### Matching of a target ionisation energy within a set of films that contain germanium

An ionisation energy of 8.75 eV, within 0.20 eV, is sought among 8 films that contain germanium. For this purpose, the candidates are calculated individually with GPAW 26.7.0 at the HSE06@PBE level. The structures used here were obtained from a previous relaxation with PBE. The following table lists the band gap of the candidates as determined in earlier calculations.

\begin{tabular}{lrrr}
\hline
candidate & crystal structure & film & band gap (eV) \\
\hline
GeO2(001) & Pa-3 & 4.8 Å & 2.6 \\
Ga2SiGeO7(010) & Cm & 12.2 Å & 3.6 \\
SiGe3(10-10) & P6\_3mc & 7.0 Å, H-capped & 1.7 \\
Si3Ge(100) & P2/m & 19.2 Å, H-capped & 1.3 \\
ZnGeN2(010) & Pna2\_1 & 13.0 Å & 2.8 \\
BaGeF6(11-20) & R-3m & 11.2 Å & 7.9 \\
Si5Ge(100) & I-4m2 & 5.9 Å, H-capped & 2.2 \\
Si2Ge3Sn(100) & I-4m2 & 8.2 Å, H-capped & 1.5 \\
\hline
\end{tabular}

Candidates were chosen with reference to earlier results for films that contain germanium, which show that a larger band gap mostly goes with a higher ionisation energy.

A first calculation is performed for Si2Ge3Sn(100) and yields an ionisation energy of 4.73 eV.

With the result below the target, Ga2SiGeO7(010) is selected next for its larger band gap of 3.6 eV. This yields 8.57 eV.

This is within the tolerance of the target, 8.75 eV, and this crystal is therefore identified as the one sought. The search ended after two runs.